At which biaxial strain in the (0001) plane does the minimum direct gap of Zn2PCl (P3m1) come to 0.460 eV, within 0.004 eV? We answer this with HSE06 calculations in VASP 6.6.1. The geometry of each crystal was first relaxed with PBE+D3(BJ). We can run the calculation at -0.75, 0, +0.75 and +1.5 %, and at no other setting.

A run at 0 % comes first. It returns 0.432 eV. The value lies below the target. The direction is not yet known. So we try +0.75 %, which gives 0.460 eV. That lies within the tolerance. The search took two runs.